Which of 8 crystals that contain aluminium has a density of 2.4 g/cm³, to within 0.1 g/cm³, is determined by calculating one candidate after another with PBE in VASP 6.6.1. For all candidates, the mean atomic mass is available beforehand. The values are listed below.

```
candidate  structure  mean atomic mass (u)
Sc2AlN3       P4/mmm                 26.49
TiAl6         P6/mmm                 29.97
AlGa2       fluorite                 55.48
Al4RuGe       P6/mmm                 46.94
Al3Ni2         P-3m1                 39.67
Sr2Al2O          P-1                 49.04
Lu2AlN3         Cmmm                 69.82
BaAlH6            Cm                 21.30
```

The choice of the next candidate was guided by earlier results for crystals that contain aluminium, according to which the density mostly rises with the mean atomic mass.

A first calculation is performed for AlGa2 and yields a density of 4.6 g/cm³. A crystal with a lower mean atomic mass is required because the result lies above the target. TiAl6, with a mean atomic mass of 29.97 u, is calculated next and gives 2.4 g/cm³. This crystal is thus the one sought, and no further candidates were calculated. In total, two runs were made.